Tuning the in-plane stress of TiNbAl5Cu (P4/mmm) by biaxial strain in the (001) plane

Which biaxial strain in the (001) plane gives TiNbAl5Cu (P4/mmm) an in-plane stress of −6.443 GPa within 0.600 GPa? Calculations with r2SCAN in VASP answer this. The accessible settings are limited to -2, -1, +1 and +2 %.

We start at +2 % and obtain 5.167 GPa. Because more stretching needs more tensile stress, a value that is too high points to +1 % as the next setting. That run gives 2.705 GPa. The last two runs, joined by a straight line, point to about −2.7 %. At −2 %, the nearest setting available, the result is −6.438 GPa. This is within the tolerance, so the search ends after three runs.